This section searches 10 crystals of three elements for a crystal with a minimum direct gap of 1.0 eV, allowing a deviation of 0.1 eV. Calculations with r2SCAN+D3(BJ) in GPAW are carried out for one candidate after another. Structural relaxation was done separately, with r2SCAN, before the properties were calculated. The table lists each candidate together with its mean atomic mass, which is already known.

| candidate | structure | mean atomic mass (u) |
|---|---|---|
| In6AsP5 | Cm | 76.6 |
| CsIO3 | R3m | 61.6 |
| Al2SbAs | R3m | 62.7 |
| LiAsSe2 | Cc | 60.0 |
| Ga2SeS2 | Imm2 | 56.5 |
| Ga2AsP | R3m | 61.3 |
| Ga2InN3 | R3 | 49.4 |
| AlAgS2 | I-42d | 49.7 |
| In2AsP | R3m | 83.9 |
| Al2AsP | R3m | 40.0 |

In earlier results for crystals of three elements, those with a higher mean atomic mass mostly had a smaller minimum direct gap. The search relies on this trend when choosing candidates. The calculation for Al2AsP, the first candidate, gives 2.6 eV. This is too high, so the next candidate should have a higher mean atomic mass: CsIO3, with 61.6 u. It gives 3.4 eV. With CsIO3, the result moves away from the target rather than toward it. The mean atomic mass is evidently not all that counts, and further candidates are needed. Because the last result is too high, the search moves to a crystal with a higher mean atomic mass, namely In6AsP5 (76.6 u). The result is 0.8 eV. Because the last result is too low, the search moves to a crystal with a lower mean atomic mass, namely Al2SbAs (62.7 u). The result is 0.9 eV. That result is within the tolerance, so this is the crystal that was sought.